This entry records a search among 15 crystals that contain copper for one with a Fermi velocity of 3.19 ×10⁵ m/s, within 0.40 ×10⁵ m/s. Candidates are calculated one after another with vdW-DF-C09, using SIESTA 5.4.2. Structural relaxation was carried out separately, with PBEsol, before these values were calculated.

Each candidate's mean atomic mass is available beforehand and is given in the table.

```
candidate         mean atomic mass (u)
CoCu3 (Cmmm)                        62
Ti2CoCu (P4/mmm)                    55
CoNiCu2 (P4mm)                      61
NiCu (C2/m)                         61
AlCoCu2 (P4mm)                      53
NiCu2Ag (R3m)                       73
TaAl2Cu (I-4m2)                     75
CoCu2Ag (P-6m2)                     73
CoCu2Pt (P4mm)                      95
LiInCuAu (F-43m)                    96
LiGaCuAu (F-43m)                    84
LiAlCuAu (F-43m)                    74
Ti2CuRh (P4/mmm)                    66
AlCu3 (Fm-3m)                       54
LiTlCuAu (F-43m)                   118
```

Among crystals that contain copper, a higher mean atomic mass has mostly gone with a higher Fermi velocity in earlier results. The search uses this to pick the next candidate.

The search starts with LiGaCuAu, which gives 11.80 ×10⁵ m/s. The result exceeds the target, so a crystal with a lower mean atomic mass is needed. AlCoCu2, with 53 u, gives 3.49 ×10⁵ m/s. With this result the crystal sought has been found, and the search ends.